Goal: find the biaxial strain in its plane at which the ionisation energy of Bi2Te2Se (single layer) equals 5.511 eV to within 0.009 eV. Method: PBEsol calculations in VASP 6.6.1. Only the following settings can be used in a run: 0, +0.8, +1.6 and +2.4 %.

The first run, at +1.6 %, gives 5.548 eV. This is too high. One run does not show which direction to go, so a second run is made at 0 %. It gives 5.412 eV. A straight line through the last two runs reaches the target at about +1.16 %. The nearest available setting is +0.8 %, and it gives 5.508 eV. The result meets the target of 5.511 eV within the tolerance. The search stops here.